This search uses LDA in CP2K to find the pressure at which HgGeO3 (R32) reaches a volume per atom of 10.685 Å³ within 0.030 Å³. Only a fixed set of settings is available for the runs, namely 0, 3, 6 and 12 GPa.

The first run, at 6 GPa, gives 11.001 Å³. The result so far is too high. Since pressure lowers the volume per atom, the next setting should lie on the side that corrects this, so we ran 12 GPa, which gave 10.697 Å³. That is close enough to the target of 10.685 Å³, and no further runs were needed. In total the search took two runs.